TiSi5N8 (I-4): finding the pressure that gives a target minimum direct gap

The aim is to find the pressure at which the minimum direct gap of TiSi5N8 (I-4) reaches 4.607 eV, within 0.006 eV. Calculations with GLLB-SC in GPAW are used to answer this. The geometries of the crystals come from an earlier relaxation with LDA. Only the settings 0, 3, 6 and 9 GPa were available for the runs.

Starting from 3 GPa, the first result is 4.529 eV. The first value lies below the target, but with only one point the direction is unclear. A second run at 6 GPa gives 4.571 eV. According to a straight line through the previous two runs, the target lies at about 8.6 GPa. At 9 GPa, the setting closest to this, the calculation gives 4.610 eV. This is within the tolerance of the target, so the search ends here.